Among 11 crystals of four elements, one with a formation energy of −1.47 eV/atom (tolerance 0.07 eV/atom) is sought. The formation energy is calculated candidate by candidate using PBEsol in VASP.

The mean nearest-neighbour distance of each candidate, known from earlier calculations, is listed below.

| candidate | structure | mean nearest-neighbour distance (Å) |
|---|---|---|
| SrScSi2Sn2 | Amm2 | 2.886 |
| NiPd3Ru2Si3 | Pm | 2.347 |
| RbSn2As3O12 | R-3 | 1.810 |
| MnCo2WP2 | Pmn2_1 | 2.262 |
| MgAg2SiS4 | Aem2 | 2.260 |
| InCuAgSn | Pmn2_1 | 2.693 |
| Nb4Cr4CN3 | Amm2 | 2.046 |
| LaScBr4Cl2 | Pm | 2.781 |
| TiTaAl3Co3 | R-3m | 2.627 |
| Rb2MgC2O6 | R-3m | 1.647 |
| Ti2Ta2Co5Ni | P4mm | 2.523 |

For crystals of four elements, previous results suggest that the formation energy is mostly higher when the mean nearest-neighbour distance is larger, and the candidates are chosen with this in mind. The first calculation, for Ti2Ta2Co5Ni, gives a formation energy of −0.22 eV/atom. Since this lies above the target, the next candidate is RbSn2As3O12, with a smaller mean nearest-neighbour distance of 1.810 Å. It gives −1.52 eV/atom. With this result the crystal sought has been found, and the search ends.